## Adjusting biaxial strain in the (001) plane to set the minimum direct gap of KMgH3 (cubic perovskite)

The question was at which biaxial strain in the (001) plane the minimum direct gap of KMgH3 (cubic perovskite) reached 4.507 eV, within 0.008 eV. It was answered with PBEsol calculations in FLEUR. Runs were available for -0.75, 0, +0.75 and +1.5 %, and only for these.

A first run was made at 0 %. It gave 4.574 eV.

The value was above the target. With one run only the direction was unknown, so -0.75 % was tried next, giving 4.611 eV.

A straight line through the last two runs reached the target at about +1.36 %. The nearest available setting was +1.5 %, which gave 4.441 eV.

Taking a straight line through the previous two runs, the target lay at about +0.63 %. +0.75 % was the nearest setting available and gave 4.508 eV.

The result lay within the tolerance of the target, so no further runs were made.